# Selection of a crystal from crystals that contain indium for a set minimum direct gap

A search was made among 12 crystals that contain indium for a minimum direct gap of 1.4 eV, within 0.2 eV, with each candidate calculated in turn using HSE06 in the unnamed plane-wave code. These calculations were performed on structures relaxed in advance with LDA.

The mean atomic mass of each candidate was already known and is listed in the following table.

| candidate | structure | mean atomic mass (u) |
|---|---|---|
| Ga2In3As2P3 | Imm2 | 72.7 |
| YInCdO4 | R3m | 54.3 |
| In2S3 | R-3 | 65.2 |
| LiInO2 | P6_3/mmc | 38.4 |
| In4SbAs3 | P-43m | 100.7 |
| AlGa4In3As8 | R3m | 78.1 |
| ScAlGaInO6 | R3 | 35.2 |
| InBiSO2 | I4mm | 77.6 |
| AlGa4In3P8 | R3m | 56.1 |
| ScInO3 | R-3 | 41.6 |
| AlInCdO4 | R3m | 45.5 |
| Sc3InN4 | Pm-3m | 38.2 |

Among crystals that contain indium, a higher mean atomic mass had been found mostly to go with a smaller minimum direct gap in earlier results. The search made use of this trend. Starting with LiInO2, the calculation gave 3.5 eV. The value lay above the target, so the search moved to a higher mean atomic mass. For In2S3, with 65.2 u, the calculation gave 1.8 eV. A straight line through the last two results put the target at a mean atomic mass of about 71.5 u. Of the candidates left, Ga2In3As2P3 came nearest, at 72.7 u, and it gave 1.4 eV. With this result the search was complete, as the crystal met the target.